The question is at what biaxial strain in the (100) plane the mean nearest-neighbour distance of CdZnS2 (Ima2) equals 2.3573 Å, give or take 0.0020 Å. Each run is a PET-OMat-S+D3(BJ) calculation in UPET. The choice is limited to -4.5, -3, -1.5 and 0 %. Settings in between can't be run.

We start at 0 % and get 2.3841 Å. The value so far is too high. Since stretching a crystal usually moves its atoms apart, the next setting to try is -1.5 %. It gives 2.3703 Å. A linear estimate from the last two points puts the target near -2.9 %. We run the closest available setting, -3 %, and get 2.3570 Å. Good enough. The search is finished.